Finding the share of Ge replaced by Si that gives Ge2AsP (single layer) the wanted mean nearest-neighbour distance

We look for the share of Ge replaced by Si at which Ge2AsP (single layer) has a mean nearest-neighbour distance of 2.33 Å, within 0.01 Å, and run PET-OMat-S calculations in UPET to find it. The workflow accepts only 0, 16.7, 50, 83.3 and 100 % as settings, so the answer has to come from this list.

Our first run uses 100 % and returns 2.31 Å. We begin at the edge of the range and get a value that is too low. This leaves one direction open, so we continue with 50 % and obtain 2.35 Å. A straight line through the last two points meets the target at roughly 75 %. At 83.3 %, the nearest setting, we get 2.33 Å. That is within the tolerance, so no further runs are needed.